The aim is to determine the biaxial strain in the (0001) plane for which GaIn3Se2S2 (P3m1) attains a volume per atom of 26.640 Å³, within a tolerance of 0.080 Å³. The calculations are carried out in UPET 0.3.1 with PET-OMat-S+D3(BJ). Calculations are available only at the following settings: -1.5, 0, +1.5 and +3 %.

The search begins at +1.5 %, where the result is 27.171 Å³. So far the result is too high. It is known that stretching a crystal usually gives it more volume. The search therefore moves to -1.5 %, which yields 26.058 Å³. A straight line through the last two runs reaches the target at about +0.1 %. The nearest available setting is 0 %, which gives 26.642 Å³. This lies within the tolerance around the target of 26.640 Å³, and the search ends after three runs.